Which of 9 crystals of space group Fm-3m has a Fermi velocity of 6.8 ×10⁵ m/s, within 0.1 ×10⁵ m/s? I calculate the Fermi velocity with PBEsol in FLEUR MaX-R8.1, one candidate at a time. For the structures themselves I relied on a prior relaxation with r2SCAN.

For every candidate I already know the mean atomic mass, as the following table shows.

<table>
<tr><th>candidate</th><th>mean atomic mass (u)</th></tr>
<tr><td>InAu3</td><td>176.4</td></tr>
<tr><td>TiMo3</td><td>83.9</td></tr>
<tr><td>TaMo3</td><td>117.2</td></tr>
<tr><td>YCd3</td><td>106.5</td></tr>
<tr><td>NbMo3</td><td>95.2</td></tr>
<tr><td>VW3</td><td>150.6</td></tr>
<tr><td>Ta3W</td><td>181.7</td></tr>
<tr><td>Ca3In</td><td>58.8</td></tr>
<tr><td>VMo3</td><td>84.7</td></tr>
</table>

Earlier results on crystals of space group Fm-3m link a higher mean atomic mass to a higher Fermi velocity in most cases, and I rely on that when picking candidates.

I begin the search with Ca3In and obtain a Fermi velocity of 4.1 ×10⁵ m/s. The value falls short of the target, so I move to NbMo3, whose mean atomic mass of 95.2 u is higher. The calculation gives 6.8 ×10⁵ m/s. This candidate is the one I wanted, found after two runs.